Among 13 barium-doped crystals that contain oxygen, the search looks for one whose substitution energy comes to 10.681 eV, give or take 0.300 eV, calculating candidates one by one with r2SCAN in the unnamed code.

Previous calculations supply the starting point here, namely the distance to the site's neighbours of each candidate:

```
candidate,crystal structure,defect,mean distance to neighbours (Å)
Y2O3,P-3m1,"Ba-doped, cell of 45 atoms",2.631
MgO2,Pa-3,"Ba-doped, cell of 48 atoms",2.539
SrHfO3,I4/mcm,"Ba-doped, cell of 40 atoms",2.828
KNbO3,Amm2,"Ba-doped, cell of 30 atoms",2.820
SrTiO3,I4/mcm,"Ba-doped, cell of 40 atoms",2.345
LaTaO4,Cmc2_1,"Ba-doped, cell of 24 atoms",2.810
KCaCO3F,P-6m2,"Ba-doped, cell of 28 atoms",2.757
KPd2O3,R-3m,"Ba-doped, cell of 48 atoms",2.692
SrSiO3,cubic perovskite,"Ba-doped, cell of 40 atoms",2.643
SrMoO4,I4_1/a,"Ba-doped, cell of 48 atoms",2.701
La2O3,Ia-3,"Ba-doped, cell of 40 atoms",2.662
CaWO4,I4_1/a,"Ba-doped, cell of 24 atoms",2.649
SrNb3O6,R3m,"Ba-doped, cell of 70 atoms",2.692
```

Past results for barium-doped crystals that contain oxygen suggest that a larger distance to the site's neighbours mostly comes with a lower substitution energy. The search leans on that tendency when picking candidates.

The calculation begins with Ba-doped MgO2 and returns 1.852 eV. The value lies below the target. A smaller distance to the site's neighbours is needed, and Ba-doped SrTiO3, with 2.345 Å, gives 10.847 eV. This is within the tolerance of the target value, so this crystal is the answer.